Searching crystals that contain caesium for a target band gap

Using HSE06@PBE in GPAW, we calculate the band gap of 13 crystals that contain caesium one at a time until one lies within 0.20 eV of 5.81 eV. The crystal structures were relaxed with PBE before these calculations.

The following table gives the known mean atomic mass for each candidate.

```
candidate     structure  mean atomic mass (u)
Cs4LiAgBi2         C2/m                   133
Cs6ZnCdBr10       I-42m                    99
CsRb3Br2Cl2      I4/mmm                    78
CsRbHfF6           P3m1                    57
Cs2CdPbBr5Cl     P4/mmm                   102
CsLiBrCl            R3m                    64
CsI           CsCl type                   130
CsBiP2Se6          P2_1                    88
Cs2RbF3          I4/mmm                    68
Cs2Pb2I3Cl3        Pmm2                   117
CsGeBr3          I4/mcm                    89
CsRb3Br2F2       I4/mmm                    73
Cs2GaAgCl6        P-3m1                    66
```

The search is guided by earlier results for crystals that contain caesium: where the mean atomic mass is higher, the band gap is mostly smaller. First we calculate CsI: the band gap is 4.58 eV. Since the value is below the target, the next choice is Cs2Pb2I3Cl3, whose mean atomic mass is lower at 117 u. The result is 2.42 eV. The rule of thumb fails for Cs2Pb2I3Cl3, whose result moved away from the target. Since the mean atomic mass is not the only factor, we keep searching. We need a higher value and therefore a lower mean atomic mass. The next candidate, CsRb3Br2Cl2 (78 u), yields 5.56 eV. The last two results, joined by a straight line, point to a mean atomic mass near 75 u. Running CsRb3Br2F2, whose mean atomic mass of 73 u is the nearest among those left, gives 5.80 eV. The result for CsRb3Br2F2 is 5.80 eV. This meets the target, and the search is complete.